## Finding a target defect formation energy among boron vacancies

The task is to find which of 9 boron vacancies has a defect formation energy of 3.169 eV, within 0.300 eV. We calculate the defect formation energy one candidate at a time with PET-OMat-S in UPET 0.3.1.

Earlier calculations give the outward shift of the neighbours of each candidate, as listed below.

```
candidate,crystal structure,defect,mean outward shift of neighbours (Å)
GaBP2,P3m1,"B vacancy, cell of 35 atoms",-0.324
B2PN,P3m1,"B vacancy (4-fold site), cell of 35 atoms",0.144
ScRuB,P-62m,"B vacancy (9-fold site), cell of 26 atoms",0.022
YNi2B2C,I4/mmm,"B vacancy, cell of 29 atoms",-0.099
BN,wurtzite,"B vacancy, cell of 35 atoms",0.154
GaPbBO4,Pnma,"B vacancy, cell of 27 atoms",0.352
BC2N,Pmm2,"B vacancy, cell of 31 atoms",0.123
AlB4P5,Cm,"B vacancy (site 3 of 4), cell of 29 atoms",-0.030
Ni20Sn3B6,Fm-3m,"B vacancy, cell of 28 atoms",0.010
```

Within boron vacancies, a larger outward shift of the neighbours mostly means a higher defect formation energy, as earlier results show. This trend steers the selection.

1. We start with the B vacancy in GaBP2, which gives 0.672 eV.
2. That is too low, so the next candidate has a larger outward shift of the neighbours: the B vacancy in YNi2B2C, at -0.099 Å. It gives 2.493 eV.
3. Fitting a straight line to the last two points gives an outward shift of the neighbours of roughly -0.015 Å. Of the remaining crystals, the B vacancy in AlB4P5 comes closest at -0.030 Å. It yields 3.036 eV.

The result lies within the tolerance, so this is the crystal we look for, found after three runs.